**Looking through films with (100) faces for a crystal of the right ionisation energy**

Among 12 films with (100) faces, the goal is an ionisation energy of 7.180 eV, within 0.100 eV. Candidates are calculated individually with HSE06@PBE using GPAW 26.7.0. For the structures themselves, a relaxation with PBEsol was done first, and these calculations start from it.

Here is the band gap for each candidate, taken from earlier calculations:

```
candidate             crystal structure                    film  band gap (eV)
CsSrBr3(100)                       Pnma                   8.4 Å           5.36
LiGaS2(100)                      Pna2_1                   9.8 Å           3.61
PbBrF(100)                       P4/nmm                   8.3 Å           4.30
ZnCd2SeS2(100)                     Imm2                   8.1 Å           2.73
AlGa2P3(100)                       Imm2                   7.7 Å           2.01
BaIF(100)                        P4/nmm                  11.5 Å           4.52
Al2Ga2In2Sb3As3(100)                  –  8 Å, Sb at the surface           0.93
Mg3H2Cl4(100)                         –  7 Å, Cl at the surface           5.68
GeO2(100)                      P4_2/mnm                  11.1 Å           3.74
Hf5S2O8(100)                          –  12 Å, S at the surface           2.66
ZnPbPF(100)                      P4/nmm                   5.9 Å           1.37
Al2In2S5O(100)                       C2                  18.1 Å           1.83
```

Among films with (100) faces, the earlier results show a trend: a larger band gap mostly comes with a higher ionisation energy. This tells us where to look.

I started with AlGa2P3(100), whose ionisation energy comes out as 5.968 eV. The value is below the target. A crystal with a larger band gap is needed, so I took LiGaS2(100) (band gap of 3.61 eV), and it gives 6.821 eV. A linear estimate based on the last two results points to a band gap of around 4.28 eV. I took PbBrF(100), whose band gap of 4.30 eV is closest, and got 7.134 eV. So this is the one, and the search ends after three runs.